## Finding the pressure that gives SnS2 (Fd-3m) a target mean nearest-neighbour distance

This search looks for the pressure that brings the mean nearest-neighbour distance of SnS2 (Fd-3m) to 2.5697 Å within 0.0010 Å, using UPET with PET-MAD-S 1.6+D3(BJ). You can choose from 0, 1, 2 and 3 GPa. Other settings cannot be run.

Our first setting is 1 GPa, which gives 2.5625 Å. The result so far is too low. Since pressure usually brings the atoms closer together, the next run moves to 0 GPa, which gives 2.5704 Å. This is within the tolerance of the target, so the search stops here. An interpolation between the calculated points puts exactly 2.5697 Å at around 0.09 GPa.